Using PBE in VASP, I looked for the pressure at which the lattice parameter c of KScHf2O6 (Amm2) equals 5.73 Å to within 0.01 Å. Only the following settings could be computed: 0, 5, 10 and 15 GPa.

I began with 0 GPa, which gives 5.99 Å. So far the value was too high. It is well established that pressure usually shortens the lattice parameters, so the next setting to try was 10 GPa, and it gave 5.80 Å. A straight line through the last two runs reaches the target at about 13.7 GPa. The nearest setting available is 15 GPa, and it gives 5.73 Å. That is close enough to the target of 5.73 Å, so the search ends after three runs.